Finding the biaxial strain in the (11-20) plane that gives CuScO2 (R-3m) a chosen mean nearest-neighbour distance

For CuScO2 (R-3m), the mean nearest-neighbour distance should reach 1.919 Å, give or take 0.003 Å. The setting varied is the biaxial strain in the (11-20) plane, and each run uses r2SCAN in VASP. Runs are available only at the following settings: 0, +1.5, +3 and +4.5 %.

A first run at 0 % yields 1.902 Å. At this point the value is too low. We know that stretching a crystal usually moves its atoms apart. Following that, the next choice is +3 %, and the result is 1.939 Å.

From a straight line through the two latest results, the target should be reached at roughly +1.4 %. At +1.5 %, the nearest setting available, the result is 1.920 Å. That falls within the tolerance, which completes the search in three runs.